### Search for the pressure at which GaSbTeS2 (Imm2) reaches a set density

I want to find the pressure at which GaSbTeS2 (Imm2) has a density of 4.736 g/cm³, within 0.030 g/cm³. For this, I run PET-OMAD-S calculations in UPET 0.3.1. I can run the calculations only at the following settings: 0, 1, 2 and 3 GPa.

I start at 0 GPa. The result is 4.321 g/cm³.

So far the value is too low. It is known that pressure raises the density. I therefore choose 1 GPa as the next setting and obtain 4.555 g/cm³.

A straight line through the last two runs reaches the target at about 1.8 GPa. The nearest available setting is 2 GPa, which gives 4.752 g/cm³.

The result lies within the tolerance. I end the search after three runs.

I list the complete sequence of runs below, in the order in which I performed them.

| pressure (GPa) | density (g/cm³) |
|---|---|
| 0 | 4.321 |
| 1 | 4.555 |
| 2 | 4.752 |